To identify a crystal with an ionisation energy of 4.9 eV (tolerance 0.1 eV) among 10 films with (11-20) faces, candidates were calculated sequentially with r2SCAN in the unnamed plane-wave code. Structures were taken from a prior relaxation with PBE. Values of band gap for each candidate, from earlier calculations, are listed below.

```
candidate,crystal structure,film,band gap (eV)
LiNbO3(11-20),R3c,5.2 Å,3.7
CdPbSeS(11-20),R3m,10.6 Å,1.9
MgZnCdO3(11-20),P3m1,4.7 Å,1.5
CaTiTeO2(11-20),P3m1,5.5 Å,1.0
GaInN2(11-20),R3m,6.8 Å,1.0
NbSiC2(11-20),P3m1,4.8 Å,0.4
In2SbP(11-20),P3m1,13.3 Å,0.7
AlGaPN(11-20),R3m,3.5 Å,0.9
NaNdS2(11-20),R-3m,4.1 Å,1.6
Al2AsP(11-20),R3m,9.9 Å,1.2
```

Earlier results for films with (11-20) faces show that those with a larger band gap mostly have a higher ionisation energy. This guides the choice of candidates. For NbSiC2(11-20), the first candidate, the calculated ionisation energy is 4.7 eV. Below target. Next is In2SbP(11-20), with a larger band gap (0.7 eV). Result: 4.9 eV. This is the required crystal. The search is complete after two runs.